I ask at which share of Si replaced by Ge the distance to the site's neighbours of TiSi (Pnma) reaches 2.6063 Å, within 0.0010 Å, and answer this with MACE-MPA-0 calculations in MACE 0.3.16. I could only run calculations at 0, 6.25, 12.5 and 25 %, so the answer is restricted to these settings.

The initial run at 25 % gives a value of 2.6139 Å. My first result, obtained at one limit of the settings, exceeded the target. With only one direction left to explore, I ran 12.5 % next and obtained 2.6103 Å. Since the previous step went the right way but not far enough, the next run is at 0 %. The result is 2.5662 Å.

Because the target falls between the values at 0 % and 12.5 %, the next run is at 6.25 %. The result is 2.6066 Å. This is close enough to 2.6063 Å to meet the tolerance, and I stopped there. I estimate by interpolation between the runs that 2.6063 Å exactly is reached at about 6.20 %.